Here there are 12 crystals that contain arsenic, and the goal is the one whose longitudinal speed of sound comes to 5.132 km/s, within 0.090 km/s. Each candidate is calculated separately with CHGNet 0.3.0, using the chgnet package. The earlier calculations give us the mean nearest-neighbour distance of every candidate, as the table shows:

| candidate | structure | mean nearest-neighbour distance (Å) |
|---|---|---|
| GaInAs2 | P-4m2 | 2.55 |
| Li4MnFe3As4O16 | Pm | 1.84 |
| NbAs | I4_1md | 2.64 |
| YAs | rock salt | 2.91 |
| BAs | zinc blende | 2.10 |
| Ga4Sb3As | P-43m | 2.59 |
| AlAs | zinc blende | 2.48 |
| Fe3AsO7 | R3m | 1.83 |
| LaAs | rock salt | 3.07 |
| GaAs | NiAs type | 2.74 |
| GaInAs2 | P3m1 | 2.54 |
| Ga4As3N | P-43m | 2.21 |

Among earlier results for crystals that contain arsenic, those with a larger mean nearest-neighbour distance mostly have a lower longitudinal speed of sound, so that is what guides the choice here. First up is AlAs, which gives 4.234 km/s. The value is too low. The next choice is therefore BAs, which has a smaller mean nearest-neighbour distance of 2.10 Å, and its result is 5.153 km/s. So this is the crystal we were looking for.